The task is to find, among 10 crystals that contain rhodium, one with a density of 7.416 g/cm³ within 0.200 g/cm³. The density is calculated with WC in GPAW, candidate by candidate.

For guidance, the table gives the mean atomic mass of every candidate, already known.

```
candidate           mean atomic mass (u)
TiRh2W (P4/mmm)                    109.4
Rh7Sn (Fm-3m)                      104.9
LiZn2Rh (Heusler)                   60.2
LiIn2Rh (Heusler)                   84.9
LiAl2Rh (Heusler)                   41.0
RhPbAsP (P3m1)                     104.0
LaRhPb3 (I4mm)                     172.7
NbRh3 (Cu3Au type)                 100.4
LaRhGe3 (I4mm)                      91.9
ZrRh (CsCl type)                    97.1
```

For crystals that contain rhodium, earlier results link a higher mean atomic mass mostly to a higher density. The next candidate is chosen accordingly.

Starting with LiAl2Rh, we obtain a density of 5.014 g/cm³. Below target. The next candidate, LiIn2Rh, has a higher mean atomic mass of 84.9 u and gives 8.414 g/cm³. The last two results, joined by a straight line, point to a mean atomic mass near 72.0 u. Among those left, LiZn2Rh at 60.2 u is closest, and it gives 7.550 g/cm³. This crystal is therefore the one looked for. Search complete after three runs.